At which thickness of a hydrogen-capped film with (110) faces does the band gap of SiGe (zinc blende) reach 2.0 eV, within 0.1 eV? Answered by PBE0@PBE calculations in GPAW 26.7.0. All structures had been relaxed with PBE before these calculations. Settings other than 4, 9.9, 15.9 and 21.8 Å cannot be run.

Beginning at 4 Å: 3.6 eV. Since the first run already sat at an end of the range and came out too high, the search can only move the other way. 9.9 Å gives 2.4 eV. Still short of the target. Continuing to 15.9 Å gives 2.2 eV. Right direction, not far enough. Next 21.8 Å: 2.0 eV. This lies within tolerance. No further runs are needed.